### Selecting one of the films with (10-10) faces that contain nitrogen by its ionisation energy

PBE calculations in Quantum ESPRESSO 7.5 are run on 11 films with (10-10) faces that contain nitrogen, one at a time, until one shows an ionisation energy of 5.721 eV within 0.090 eV. Earlier calculations give the band gap of each candidate:

```json
[
  {"candidate": "In2AsN(10-10)", "crystal structure": "–", "film": "8 Å, N at the surface", "band gap (eV)": 0.183},
  {"candidate": "ScInN2(10-10)", "crystal structure": "R-3m", "film": "3.8 Å", "band gap (eV)": 0.436},
  {"candidate": "Al4GaN5(10-10)", "crystal structure": "–", "film": "14 Å, Ga at the surface", "band gap (eV)": 2.452},
  {"candidate": "Y2Sc4Al3N9(10-10)", "crystal structure": "–", "film": "8 Å, Y at the surface", "band gap (eV)": 0.433},
  {"candidate": "Al5GaN6(10-10)", "crystal structure": "P31m", "film": "14.1 Å", "band gap (eV)": 2.896},
  {"candidate": "AlN(10-10)", "crystal structure": "wurtzite", "film": "13.6 Å", "band gap (eV)": 2.686},
  {"candidate": "Al3GaIn2N6(10-10)", "crystal structure": "P31m", "film": "9.9 Å", "band gap (eV)": 1.284},
  {"candidate": "GaN(10-10)", "crystal structure": "–", "film": "11 Å, Ga at the surface", "band gap (eV)": 1.494},
  {"candidate": "InN(10-10)", "crystal structure": "wurtzite", "film": "6.2 Å", "band gap (eV)": 0.622},
  {"candidate": "ScAl4N5(10-10)", "crystal structure": "–", "film": "14 Å, Sc at the surface", "band gap (eV)": 1.644},
  {"candidate": "ScAlN2(10-10)", "crystal structure": "R-3m", "film": "5.3 Å", "band gap (eV)": 0.757}
]
```

Among films with (10-10) faces that contain nitrogen, a larger band gap has mostly gone with a higher ionisation energy in earlier results, and the search uses this.

The first candidate is Y2Sc4Al3N9(10-10), with an ionisation energy of 3.072 eV. This is too low, so the next candidate has a larger band gap: Al5GaN6(10-10), at 2.896 eV. It gives 5.843 eV. Drawing a straight line through the last two points gives a band gap of about 2.788 eV for the target. AlN(10-10), with 2.686 eV, is the nearest remaining candidate and gives 5.636 eV. This is the crystal the search was looking for. It took three runs.